**Locating a prescribed elastic constant C12 within a set of crystals that contain lead**

The question is which of 10 crystals that contain lead has an elastic constant C12 of 67.86 GPa, to within 3.00 GPa. Candidates are calculated one after the other with PBE in VASP. The table below lists the volume per atom for each candidate. These values come from earlier calculations.

```
candidate                  volume per atom (Å³)
Sr2ZrPbO6 (P4/mmm)                       15.080
CdPbF4 (P4/mmm)                          15.735
SnPbTeS (R3m)                            30.012
SiPbO3 (cubic perovskite)                10.522
Li2PbAsN (P4/mmm)                        16.428
TiSnPb2O6 (P4/mmm)                       13.289
Zn2PbN2 (P-3m1)                          14.304
CaPbTe2 (P4/mmm)                         34.225
Sr3PbF8 (Pm-3m)                          17.089
LaSnPb2 (P4/mmm)                         29.907
```

Among crystals that contain lead, a larger volume per atom mostly goes with a smaller value of the elastic constant C12, according to earlier results. The search uses this relation.

The first candidate is LaSnPb2. Its elastic constant C12 comes out as 40.33 GPa. The target lies above this value. The next crystal should have a smaller volume per atom, and Sr3PbF8, at 17.089 Å³, is chosen. Its result is 42.72 GPa. This result is too low. A crystal with a smaller volume per atom is taken next. This is TiSnPb2O6, with a volume per atom of 13.289 Å³, and it gives 102.29 GPa. A linear estimate from the last two results places the target near a volume per atom of 15.485 Å³. The closest remaining candidate is CdPbF4, at 15.735 Å³. Its result is 67.76 GPa. It meets the target of 67.86 GPa within the tolerance. The search ends after four runs.